A search over crystals of space group Pnnm for a target maximum atomic spin moment

The search runs over 8 crystals of space group Pnnm. The target maximum atomic spin moment is 1.58 μB, within 0.10 μB. One candidate at a time gets a PBE calculation in CP2K. The table below lists the density of states near the Fermi level for each candidate. These values come from earlier calculations.

\begin{tabular}{lr}
\hline
candidate & DOS within 0.2 eV of the Fermi level (states/eV per atom) \\
\hline
Ag3Ir & 0.55 \\
CoTe2 & 0.54 \\
FeSb2 & 0.70 \\
CrGeTe2 & 0.26 \\
CrSb2 & 0.34 \\
VSe2 & 0.39 \\
MnS2 & 0.28 \\
VS2 & 0.80 \\
\hline
\end{tabular}

Here is a rule of thumb for crystals of space group Pnnm. When the density of states near the Fermi level is higher, the maximum atomic spin moment is mostly smaller. Earlier results support this, and we use it to choose.

We start with CoTe2. The result is 0.83 μB.

The result is too low, so the next density of states near the Fermi level should be lower. CrSb2 has 0.34 states/eV per atom. It gives 3.54 μB.

Too high. We move to VSe2, whose density of states near the Fermi level is higher at 0.39 states/eV per atom. That gives 1.66 μB.

That is close enough to the target. This crystal is the one, and it took three runs to find.